At which biaxial strain in the (001) plane does the minimum direct gap of Rb2InAgCl6 (Fm-3m) come to 0.84 eV? The tolerance is 0.01 eV. To answer this, I ran PBEsol calculations in SIESTA 5.4.2. The structures used here come from an earlier relaxation with r2SCAN. Results can be computed for -1.5, -1, -0.5 and 0 %, but not for any other setting.

The first run, at -0.5 %, gives 0.91 eV.

The result is above the target. With only one run, the direction is not yet known. A second run at -1.5 % gives 0.84 eV.

This meets the target of 0.84 eV. The answer is -1.5 %, with 0.84 eV. It took two runs in total.